### Searching crystals that contain oxygen for a given minimum direct gap

Calculations with LDA, run in the unnamed plane-wave code, are made one candidate at a time to find which of 14 crystals that contain oxygen reaches a minimum direct gap of 2.8 eV, within 0.2 eV. Structural relaxation was done beforehand, with PBEsol. The known values of the mean atomic mass for all candidates are as follows.

| candidate | mean atomic mass (u) |
|---|---|
| Sr3V2O8 (R-3m) | 37.90 |
| SrTiO3 (Amm2) | 36.70 |
| TiO2 (Pbcn) | 26.62 |
| SiO2 (P4_12_12) | 20.03 |
| SiO2 (Pbcn) | 20.03 |
| ZnCdC2O6 (R-3) | 29.78 |
| SrSc2HfO6 (R32) | 45.20 |
| SrHfAl2O6 (R32) | 41.61 |
| MgZnO2 (R-3m) | 30.42 |
| CaZnC2O6 (R-3) | 22.55 |
| Li2TaNbO6 (R3) | 38.37 |
| Ba3BPO3 (P6_3/mmc) | 62.72 |
| SnO2 (Pbcn) | 50.24 |
| GeO2 (Pbcn) | 34.88 |

Within crystals that contain oxygen, those with a higher mean atomic mass have mostly shown a smaller minimum direct gap in earlier results, and this guides the search.

First in line is GeO2, with a calculated value of 1.9 eV. The value falls short of the target, so the next choice is TiO2, whose mean atomic mass is lower at 26.62 u. Its result is 2.7 eV. With this result, the search has found its crystal after two runs.